The task is to find which of 13 crystals that contain arsenic has a band gap of 0.45 eV, within 0.05 eV. The band gap is calculated for one candidate at a time, with PBEsol+D3(BJ) in GPAW 26.7.0. All structures had first been relaxed with PBEsol.

Each candidate's mean atomic mass is given in the following table.

| candidate | mean atomic mass (u) |
|---|---|
| AlGa2SbAs2 (Imm2) | 73 |
| GaIn2Sb2As (Pmn2_1) | 103 |
| Al6SbAsP4 (Cm) | 40 |
| Ga2In4SbAs2P3 (Cm) | 80 |
| Ga2AsN (P3m1) | 57 |
| Ga4SbAs3 (Amm2) | 78 |
| Al3GaB2As6 (P31m) | 52 |
| Al2Ga2SbAs3 (C2) | 67 |
| CaMg2As2 (P-3m1) | 48 |
| AlGa2In2As5 (C2) | 77 |
| Al2In2SbAs3 (C2) | 79 |
| InBAsP (Pmm2) | 58 |
| Al3InAs4 (Cm) | 62 |

Earlier results for crystals that contain arsenic show a trend. Those with a higher mean atomic mass mostly have a smaller band gap. This guides the choice. The rule applies only to crystals that contain arsenic. The search starts with GaIn2Sb2As. The result is 0.00 eV. The value falls short. A lower mean atomic mass should help. Ga2In4SbAs2P3 has 80 u and gives 0.00 eV. The result is below the target. So a crystal with a lower mean atomic mass comes next: Al3InAs4, at 62 u. It yields 1.16 eV. Drawn straight through the last two results, the line meets the target near 73 u in mean atomic mass. AlGa2SbAs2 comes nearest of the rest, at 73 u. The value is 0.43 eV. This is the crystal sought. The search is complete.